### Finding the biaxial strain in the (110) plane that gives CoSi2 (fluorite) a target phonon-limited resistivity at 300 K

We want to find the biaxial strain in the (110) plane that brings the phonon-limited resistivity at 300 K of CoSi2 (fluorite) to 9.65 μΩ cm, give or take 0.20 μΩ cm, using PBEsol in the unnamed code. Runs can be done at 0, +1, +2 and +3 %, but not at any setting in between or beyond.

A first calculation at 0 % yields 9.09 μΩ cm. Starting at one end of the range gave a value below what we want. From here the search can only go one way, so we try +1 %. The result is 9.56 μΩ cm. This result is close enough, so no further runs are needed.